**Reaching a chosen change in volume per atom in Nb2ZnSe6 (P4_2/mnm) by adjusting pressure**

For Nb2ZnSe6 (P4_2/mnm), we search for the pressure that yields a change in volume per atom of -8.1 %, allowing a deviation of 0.3 %. Each trial is a calculation with PBEsol in CP2K 2026.2. In answering it, we can draw only on calculations at 2, 4, 6 and 8 GPa, the settings at which runs are possible.

At 4 GPa, the initial run gives a value of -4.5 %.

This is too high, and a single run does not tell us which way to move, so a second run is made at 8 GPa. It gives -8.1 %.

This lies within the tolerance of the target, so the search ends here.